Here is how I looked for the pressure that brings the band gap of BaTiO3 (R3m) to 3.40 eV, within 0.01 eV. All runs used HSE06 in VASP. Relaxation of the structures was done earlier, with PBEsol. For the setting itself, the options are limited to 0, 2.5, 5 and 7.5 GPa.

The run at 0 GPa came first, with 3.69 eV. After the first result came back too high at an end of the range, the search could only go one way. 5 GPa was next in line and returned 3.47 eV.

A straight line through the last two runs reaches the target at about 6.6 GPa. The nearest setting available is 7.5 GPa, which gave 3.40 eV. Since that falls inside the tolerance, no further runs were needed. In total it took three runs.

Below is a table of all the runs described above, in the order I made them.

```json
[
  {"pressure (GPa)": 0, "band gap (eV)": 3.69},
  {"pressure (GPa)": 5, "band gap (eV)": 3.47},
  {"pressure (GPa)": 7.5, "band gap (eV)": 3.40}
]
```